**Choosing among sheets that contain molybdenum to match a set energy above the bulk**

Which of 10 sheets that contain molybdenum has an energy above the bulk of 0.36 J/m², to within 0.01 J/m²? Calculations with r2SCAN+rVV10 in the unnamed code, one candidate at a time, answer this. The table below lists the mean nearest-neighbour distance for each candidate, taken from earlier calculations.

| candidate | form | mean nearest-neighbour distance (Å) |
|---|---|---|
| WMoSe4 | 2 layers | 2.53 |
| MoS2 | 5 layers | 2.40 |
| CoMoTeO6 | 2 layers | 1.85 |
| WMoTe4 | 4 layers | 2.72 |
| MoTe4Br | 2 layers | 2.76 |
| CrW2MoO12 | single layer | 1.73 |
| MoO3 | 3 layers | 1.75 |
| ZnMoO4 | 2 layers | 1.83 |
| TiPdMoS6 | single layer | 2.38 |
| TaMoSe4 | 3 layers | 2.55 |

In earlier work on sheets that contain molybdenum, the energy above the bulk has generally been lower where the mean nearest-neighbour distance is larger, so we pick candidates with that in mind.

1. The search begins with CoMoTeO6, giving 0.56 J/m².
2. This is above the target, so we move to a crystal with a larger mean nearest-neighbour distance, namely MoTe4Br (2.76 Å), which gives 0.32 J/m².
3. The linear estimate from the last two results is a mean nearest-neighbour distance of about 2.61 Å. The closest remaining candidate is TaMoSe4, at 2.55 Å, which gives 0.43 J/m².
4. The last two results, taken on a straight line, reach the target at a mean nearest-neighbour distance of approximately 2.68 Å. The candidate closest to this value is WMoTe4 (2.72 Å), for which the result is 0.38 J/m².

Outcome: no match. The mean nearest-neighbour distance being sought should lie between 2.72 Å and 2.76 Å, judging by the results and the rule behind the search, yet no untried candidate has a mean nearest-neighbour distance in that interval. The best we managed was 0.38 J/m², for WMoTe4.